### Finding the pressure that gives NaZnHCl2 (Pmmm) the wanted effective hole mass

For NaZnHCl2 (Pmmm) we search for the pressure that gives an effective hole mass of 1.120 mₑ within 0.020 mₑ. Each run is a PBE calculation in GPAW. The setup allows runs at 0, 5, 10, 15 and 20 GPa and at nothing in between.

At 0 GPa the result is 1.266 mₑ. Because the first run already used an extreme setting and its value was too high, the search can only move in one direction. We tried 5 GPa next, which gives 1.123 mₑ. That is close enough to 1.120 mₑ to count, so the search ends after two runs.